## Tuning the strain normal to the plane of Ge2SiN4 (P2_1/m) by biaxial strain in the (001) plane

For Ge2SiN4 (P2_1/m), the aim is a strain normal to the plane of 1.79 % within 0.20 %, reached by varying the biaxial strain in the (001) plane. The runs use PBE in VASP 6.6.1. Runs can be carried out at -3, -1.5, +1.5 and +3 %, and at no other setting.

Starting at -3 %, the calculation returns 2.20 %.

The value obtained so far is too high. Since a crystal that is stretched in a plane usually gets thinner across it, the next run uses -1.5 %, which gives 1.10 %.

The search ends without a setting that satisfies the tolerance. The results for -3 % and -1.5 %, adjacent among the available settings, bracket the target of 1.79 % without falling within the tolerance of it. The closest result is 2.20 %, obtained with -3 %. A straight line between the two results meets the target near -2.4 %.